**Finding the biaxial strain in the (100) plane that gives Ba3Ti2SnO9 (P4/mmm) the right density**

Calculations with PBE in VASP are used to track down the biaxial strain in the (100) plane at which the density of Ba3Ti2SnO9 (P4/mmm) comes to 6.16 g/cm³, allowing a margin of 0.01 g/cm³. Runs are available at 0, +0.8, +1.6 and +2.4 % and at no other settings.

The search begins at +2.4 %, where the result is 6.10 g/cm³. So far the result is too low. Physics offers a guide here: stretching a crystal usually lowers its density. Following that hint, the next run uses +0.8 % and yields 6.23 g/cm³. On a linear estimate, the target lies at about +1.66 %. The nearest setting that can be used is +1.6 %, and it gives 6.17 g/cm³. With that, the target of 6.16 g/cm³ is met within the tolerance, and three runs turned out to be enough.